On the choice of biaxial strain in the (001) plane for a given density of Nb4W3Mo (Pm)

The question addressed is which biaxial strain in the (001) plane brings the density of Nb4W3Mo (Pm) to 12.74 g/cm³, within 0.02 g/cm³. Answers are obtained from r2SCAN calculations carried out in VASP. Calculations are available only at the following settings: -4.5, -3, -1.5 and 0 %.

At 0 %, the initial calculation yields 12.63 g/cm³.

The result up to this point is too low. Given that stretching a crystal usually lowers its density, the setting −1.5 % is examined next. It gives 12.75 g/cm³. The target of 12.74 g/cm³ is thereby met within the tolerance, and the search stops here.